## Screening substitution energies of point defects in crystals that contain carbon

Which of 13 point defects in crystals that contain carbon has a substitution energy of 0.41 eV, within 0.10 eV? Candidates are calculated one at a time with PBEsol in Quantum ESPRESSO.

Earlier calculations already give the change in volume per atom of every candidate, listed below.

```
candidate  crystal structure                      defect  change in volume (%)
Hf5C2N3                 R-3m   S-doped, cell of 30 atoms                  3.04
Si3Ge2C                 P3m1  Sn-doped, cell of 24 atoms                  2.35
Si3GeC2               C222_1   P-doped, cell of 24 atoms                  4.59
Hf4CN3                  R-3m   B-doped, cell of 32 atoms                  1.21
GeC              zinc blende  Al-doped, cell of 32 atoms                  0.16
Zr2CN                 P4/mmm  Hf-doped, cell of 32 atoms                 −0.22
WSiC2                 P6_3mc  Al-doped, cell of 32 atoms                  1.18
HfNb2CN2               P-3m1  Ta-doped, cell of 24 atoms                 −0.64
TaNbC2                  P3m1  Ti-doped, cell of 48 atoms                 −0.35
Zr3TiC4                Pm-3m   B-doped, cell of 32 atoms                  0.63
Nb2WCN2                 P3m1   S-doped, cell of 24 atoms                  3.49
Si3GeC4                 P3m1  As-doped, cell of 32 atoms                  4.70
Hf3TiC4                Pm-3m   B-doped, cell of 32 atoms                  0.62
```

Among point defects in crystals that contain carbon, a larger change in volume per atom has mostly gone with a higher substitution energy in earlier results, so the choice is made with that in mind. For S-doped Nb2WCN2, the first candidate, the calculated substitution energy is 1.99 eV. Too high. Next is Al-doped WSiC2, which has a smaller change in volume per atom (1.18 %), giving 0.34 eV. Close enough to 0.41 eV. This crystal is the one, found after two runs.